At which share of S replaced by N does the lattice parameter c of Cu3SbS4 (I-42m) come to 10.5741 Å, within 0.0200 Å? We answer this with PET-OMAD-S runs in UPET. We can run the calculations only at 0, 6.25, 12.5 and 25 %.

We begin with 25 %, which yields 10.3089 Å. The first run sits at an end of the available settings and comes out too low. That leaves settings on one side only. Next is 12.5 %, which gives 10.4504 Å. From the last two runs a straight line gives roughly 1.6 %. We take 0 % as the nearest setting. Result: 10.6377 Å. We fit a straight line to the last two runs, which hits the target near 4.2 %. The run at 6.25 %, closest to that, gives 10.5290 Å. Between the neighbouring settings 0 % and 6.25 %, the result passes 10.5741 Å, but neither run lands within the tolerance. The closest setting is 6.25 % with 10.5290 Å. A linear estimate places the target at roughly 3.7 %.